The task was to find the biaxial strain in the (001) plane that brought the mean nearest-neighbour distance of Sn3Pb5Se8 (P2/m) to 3.029 Å, within 0.001 Å. Calculations were done with r2SCAN in VASP 6.6.1. The available runs covered -2, -1, 0, +1 and +2 % and no other settings.

The search began at +2 %, with a result of 3.033 Å. The result so far was too high. It is known that stretching a crystal usually moves its atoms apart, so 0 % was chosen next and gave 3.027 Å. From a straight line through the last two points, the target lay at about +0.7 %. The run at +1 %, the nearest setting, gave 3.030 Å. It was within the tolerance, so the search stopped there.